At which biaxial strain in the (110) plane does Li6MgF8 (Fm-3m) reach a minimum direct gap of 10.878 eV, within 0.020 eV? We answer this with HSE06@PBE calculations in GPAW. Prior to these calculations, each structure was relaxed using PBEsol. Only the settings -2, -1, 0, +1 and +2 % are available for runs.

The first run, at 0 %, gives 10.737 eV.

Since the result falls short and a single run cannot show the direction, we probe −2 %. The result is 10.874 eV.

This lies within the tolerance of the target, so the search ends after two runs.